On the biaxial strain in the (001) plane at which Ta3NbO10 (Cm) attains a prescribed strain normal to the plane

At what biaxial strain in the (001) plane does the strain normal to the plane of Ta3NbO10 (Cm) come to 0.81 %, within a tolerance of 0.10 %? This is settled by calculations at the PBEsol level in VASP. Calculations are, however, available only at -1.6, -0.8, +0.8 and +1.6 %, so the answer must be drawn from these settings alone.

Starting at -1.6 %, one obtains 1.05 %.

+0.8 % is the setting taken next. The reasoning is straightforward: the value is at present too high, and a crystal that is stretched in a plane usually gets thinner across it. At +0.8 % the calculation gives -0.49 %.

With the target enclosed by the runs at -1.6 % and +0.8 %, the calculation is repeated at -0.8 %, which gives 0.53 %.

No setting meets the requirement. The target of 0.81 % lies between the results for -1.6 % and -0.8 %, which are neighbouring settings, but neither result is within the tolerance. The closer of the two is -1.6 %, with 1.05 %. Linear interpolation between them reaches the target at about -1.23 %.